### Density among crystals of space group Fd-3m

Using PBE in the unnamed code, the density of 12 crystals of space group Fd-3m is calculated one candidate at a time until one lies within 0.3 g/cm³ of 3.4 g/cm³. The mean atomic mass of each candidate is already known and is listed below.

```json
[
  {"candidate": "Li2Cd", "mean atomic mass (u)": 42.10},
  {"candidate": "RbCd", "mean atomic mass (u)": 98.94},
  {"candidate": "BiSb3O2", "mean atomic mass (u)": 101.04},
  {"candidate": "WSn", "mean atomic mass (u)": 151.28},
  {"candidate": "RbOs", "mean atomic mass (u)": 137.85},
  {"candidate": "NaSr", "mean atomic mass (u)": 55.30},
  {"candidate": "MgRe", "mean atomic mass (u)": 105.26},
  {"candidate": "BaN", "mean atomic mass (u)": 75.67},
  {"candidate": "CdS", "mean atomic mass (u)": 72.23},
  {"candidate": "Si2Ge3", "mean atomic mass (u)": 54.81},
  {"candidate": "MgI", "mean atomic mass (u)": 75.60},
  {"candidate": "Zn4O", "mean atomic mass (u)": 55.50}
]
```

Earlier results for crystals of space group Fd-3m show that those with a higher mean atomic mass mostly have a higher density. This trend guides the choice of candidates.

1. The search begins with MgRe. Its density is 11.2 g/cm³.
2. The result exceeds the target. The next candidate therefore has a lower mean atomic mass: Li2Cd (42.10 u), which gives 3.3 g/cm³.

The crystal matches the target value 3.4 g/cm³ within the tolerance, which ends the search.